ScZrGa2 (Pmmm): finding the biaxial strain in the (001) plane that gives a target density

At which biaxial strain in the (001) plane does the density of ScZrGa2 (Pmmm) come to 6.384 g/cm³, within 0.010 g/cm³? This is determined here by calculations with PBEsol, carried out in VASP. Only the settings -2, -1, 0, +1 and +2 % were available for the runs.

The search begins at 0 %, with a result of 6.326 g/cm³.

At this point the result is too low. It is known that stretching a crystal usually lowers its density. This points the search toward -1 %, where the value is 6.381 g/cm³.

The value is close enough to the target, and the search ends after two runs.